# Finding a target lattice parameter a in crystals of space group P6_3/mcm

The task is to find, among 10 crystals of space group P6_3/mcm, a crystal with a lattice parameter a of 7.7548 Å, give or take 0.0800 Å. We compute the candidates one by one with r2SCAN in the unnamed code.

Each candidate's mean atomic mass is given here:

\begin{tabular}{lr}
\hline
candidate & mean atomic mass (u) \\
\hline
Ti5Ga4 & 57.58 \\
La5Pb3Cl & 150.18 \\
Y5Si3B & 59.96 \\
Ba3N & 106.50 \\
Ta5Ge3 & 140.33 \\
Ti5Ge3 & 57.15 \\
Mo5Ge3 & 87.20 \\
La5Sb3 & 132.48 \\
Zr5CuPb3 & 126.81 \\
La5In3 & 129.88 \\
\hline
\end{tabular}

Earlier results for crystals of space group P6_3/mcm show that a higher mean atomic mass mostly goes with a larger lattice parameter a. This guides the choice.

We calculate La5Pb3Cl first and get 9.7430 Å.

The value is above the target. We move to a lower mean atomic mass and try Ti5Ga4 (57.58 u), which gives 7.8226 Å.

That matches 7.7548 Å. The search ends after two runs.